Matching a target ionisation energy within films that contain lithium

I search 14 films that contain lithium for an ionisation energy of 6.30 eV, within 0.10 eV, calculating each candidate in turn with PBE in the unnamed code. From earlier calculations I already have the band gap for every candidate:

```
candidate          crystal structure    film  band gap (eV)
Li3AgBrCl3(100)                 I4mm   7.8 Å          2.774
Li2S(110)               antifluorite  10.1 Å          3.474
LiZnP(110)              half-Heusler  14.2 Å          1.135
LiTaO3(11-20)                    R3c   5.2 Å          3.897
Li2Se(111)              antifluorite  17.4 Å          3.173
Li2GeO3(100)                  Cmc2_1   4.8 Å          3.572
LiLaTiO4(100)                 P4/nmm   5.6 Å          1.883
LiSiNO(100)                   Pca2_1   7.9 Å          3.501
LiSbSe2(010)                  P2_1/m   8.6 Å          0.542
Li4CuAgSb2(11-20)                R3m   9.2 Å          0.273
Li2ClF(11-20)                   P3m1  10.7 Å          5.552
LiMgP(10-10)                   P-62m  11.3 Å          0.641
Li4CdP2(11-20)                  R-3m  10.9 Å          0.874
Li2TaSbO6(11-20)                 R-3   5.2 Å          2.534
```

For films that contain lithium, earlier results link a larger band gap to a higher ionisation energy in most cases. I pick candidates with this in mind. For Li2ClF(11-20), the first candidate, the ionisation energy comes out as 7.31 eV. Above the target. A crystal with a smaller band gap comes next, LiTaO3(11-20) with 3.897 eV, giving 6.31 eV. That matches the target of 6.30 eV within the tolerance, and I stop after two runs.